Our goal is a band gap of 1.489 eV, within 0.050 eV, among 12 crystals of two elements. We run r2SCAN+rVV10 in VASP on one candidate at a time. We already know the mean atomic mass of all candidates. Here it is:

```
candidate	structure	mean atomic mass (u)
MoBr6	Im-3m	82.2
SiGe3	Imm2	61.5
MoP	WC type	63.5
GaTe	P-6m2	98.7
PtTe2	CdI2 type	150.1
Li3N	P6/mmm	8.7
SiSn	zinc blende	73.4
GeH2	P2_12_12_1	24.9
EuPd2	cubic Laves	121.6
TiAl3	I4/mmm	32.2
CrSi2	P6_422	36.1
AgPt3	Cu3Au type	173.3
```

We can use a trend from earlier results here. For crystals of two elements, those with a higher mean atomic mass mostly have a smaller band gap.

The search begins with EuPd2. Its band gap is 0.000 eV.

Since the result is too low, the next candidate should have a lower mean atomic mass. We take Li3N (8.7 u) and get 1.502 eV.

We found it: Li3N comes out at 1.502 eV, within tolerance, after two runs.